### Minimum direct gap of W2MoSeS5 (single layer) as a function of strain along a shortest lattice vector under uniaxial stress

Below, the strain along a shortest lattice vector under uniaxial stress is varied for W2MoSeS5 (single layer) until its minimum direct gap lies within 0.01 eV of 1.70 eV. The calculations were done in GPAW with PBE. Before these calculations, all structures had been relaxed with PBEsol. Results can be looked up for the settings -1, -0.5, 0, +0.5 and +1 %, but not for any intermediate setting.

The first run, at -0.5 %, gives 1.77 eV.

Too high. Since one point says nothing about the direction, we make a second run at 0 %, which gives 1.74 eV.

From a linear estimate based on the last two runs, the target should lie at about +0.67 %. Running at +0.5 %, the closest available setting, gives 1.72 eV.

Drawing a straight line through the last two results, we expect the target at about +1.00 %. The run at +1 %, the nearest setting we can use, gives 1.70 eV.

Since this is within the tolerance, the search is complete.